Which of these 14 crystals that contain oxygen reaches a refractive index at 589 nm with excitons of 1.994, to within 0.030? To find out, we run G0W0+BSE calculations in VASP 6.6.1, one crystal after another. Structure relaxation was done in an earlier step, using HSE06.

For every candidate the mean atomic mass is known in advance, as shown here.

```json
[
  {"candidate": "HfCdO3", "structure": "R-3", "mean atomic mass (u)": 67.8},
  {"candidate": "ScAgO2", "structure": "R-3m", "mean atomic mass (u)": 46.2},
  {"candidate": "NbAlO4", "structure": "C2/m", "mean atomic mass (u)": 30.6},
  {"candidate": "Ga2O3", "structure": "R-3c", "mean atomic mass (u)": 37.5},
  {"candidate": "In2O3", "structure": "R-3c", "mean atomic mass (u)": 55.5},
  {"candidate": "Ca2ZrO4", "structure": "I4/mmm", "mean atomic mass (u)": 33.6},
  {"candidate": "TiSi3O8", "structure": "P3m1", "mean atomic mass (u)": 21.7},
  {"candidate": "ZrO2", "structure": "rutile", "mean atomic mass (u)": 41.1},
  {"candidate": "BaCaSnO4", "structure": "Cmc2_1", "mean atomic mass (u)": 51.4},
  {"candidate": "Li8GeSnO8", "structure": "Amm2", "mean atomic mass (u)": 20.8},
  {"candidate": "Na4InBH8Cl2O8", "structure": "P-4m2", "mean atomic mass (u)": 17.7},
  {"candidate": "Sc3Ga3WO12", "structure": "R3", "mean atomic mass (u)": 37.9},
  {"candidate": "SiPbO4", "structure": "F-43m", "mean atomic mass (u)": 49.9},
  {"candidate": "SiO2", "structure": "P6_3/mmc", "mean atomic mass (u)": 20.0}
]
```

Earlier results for crystals that contain oxygen show that those with a higher mean atomic mass mostly have a higher refractive index at 589 nm with excitons. This guides which candidate to try next.

1. First up is Li8GeSnO8. The calculation gives a refractive index at 589 nm with excitons of 1.739.
2. Below target. Going to a higher mean atomic mass, we calculate Ca2ZrO4 (33.6 u) and get 2.006.

The result lies within the tolerance, which makes this crystal the answer.